### Setting the lattice parameter b of ThSe3 (P2_1/m) by variation of share of Se replaced by S

The share of Se replaced by S giving a lattice parameter b of 4.29 Å ± 0.01 Å for ThSe3 (P2_1/m) is sought. Runs are made with rVV10 in VASP. The available settings are limited to 0, 33.3, 50, 83.3 and 100 %.

The first run is made at 50 %. Result: 4.24 Å. This is too low. The direction is not known from one run, so a second run is made at 0 %. It gives 4.29 Å. This falls within the tolerance, so no further settings were tried.